Finding the strain along [001] under uniaxial stress that gives Ba2TiSnO6 (Amm2) a chosen volume per atom

We look for the strain along [001] under uniaxial stress at which the volume per atom of Ba2TiSnO6 (Amm2) reaches 13.467 Å³, within 0.020 Å³, using r2SCAN in VASP. The available settings are -2, -1, 0, +1 and +2 %, and runs are limited to these.

The first run, at +2 %, gives 13.812 Å³. So far the result is too high. Given that stretching a crystal usually gives it more volume, 0 % is the natural next step, and it gives 13.635 Å³.

From a straight line through the two latest results, the target should lie near -1.9 %. The closest setting, -2 %, gives 13.462 Å³. This lies within the tolerance of the target, so the search ends after three runs.